A band gap of 11.1 eV, within 0.3 eV, is sought among 11 crystals that contain magnesium. Candidates are calculated one after another with G0W0@PBE in VASP. The geometries come from an earlier relaxation with PBEsol. The table lists the candidates with their known mean atomic mass.

```json
[
  {"candidate": "MgZnTe2", "structure": "P-4m2", "mean atomic mass (u)": 86},
  {"candidate": "Mg3HgSeS3", "structure": "P3m1", "mean atomic mass (u)": 56},
  {"candidate": "Mg3AsP", "structure": "Cmme", "mean atomic mass (u)": 36},
  {"candidate": "Mg3ZnO4", "structure": "Pm-3m", "mean atomic mass (u)": 25},
  {"candidate": "Mg2Hg3Se5", "structure": "Imm2", "mean atomic mass (u)": 105},
  {"candidate": "MgF2", "structure": "P3_121", "mean atomic mass (u)": 21},
  {"candidate": "Mg3CdO4", "structure": "Amm2", "mean atomic mass (u)": 31},
  {"candidate": "KMgAs", "structure": "P6_3mc", "mean atomic mass (u)": 46},
  {"candidate": "MgScTe2I", "structure": "I-4m2", "mean atomic mass (u)": 90},
  {"candidate": "MgZn3O4", "structure": "Amm2", "mean atomic mass (u)": 36},
  {"candidate": "MgCdF4", "structure": "Cmmm", "mean atomic mass (u)": 35}
]
```

The search was guided by earlier results for crystals that contain magnesium. In these, the band gap is mostly smaller where the mean atomic mass is higher. The search starts with Mg3HgSeS3. The result is 2.2 eV. This lies below the target. A lower mean atomic mass is needed. MgF2 has 21 u and gives 11.2 eV. This crystal is therefore the one sought.